The task here is to pick out, from 12 crystals of space group I4/mmm, one with a volume per atom of 16.4 Å³ to within 0.2 Å³. The volume per atom is calculated one crystal after another, using PBE in VASP 6.6.1. Known mean atomic mass for all candidates:

```
candidate      mean atomic mass (u)
TaW6                         183.43
TaNbRu2                      119.00
Hf2TiN3                       74.48
Zr3TiN4                       47.20
HfTi2CN2                      52.37
Al2Co                         37.63
TaGa3                         97.53
Ti2TaNbCo12                   67.30
Zr4Co4Ge7                     73.94
CrW2MoO12                     44.23
Mn2FeCo2                      56.72
LaTm4Fe10Si10                 66.16
```

Earlier results for crystals of space group I4/mmm show that those with a higher mean atomic mass mostly have a larger volume per atom as well. That guides which candidate to try.

Candidate 1 is Al2Co, with a volume per atom of 12.9 Å³. The result is below the target, so the next candidate should have a higher mean atomic mass. TaGa3 has 97.53 u and comes out at 16.1 Å³. A linear estimate from the two most recent results suggests a mean atomic mass of approximately 103.15 u. The nearest remaining candidate is TaNbRu2, with 119.00 u, which yields 16.0 Å³. With TaNbRu2, the result moved off target despite its mean atomic mass. The search goes on. Since the value is too low, we pick TaW6, whose mean atomic mass is higher at 183.43 u. The result is 16.4 Å³. This result fits, so this crystal is the answer and the search ends.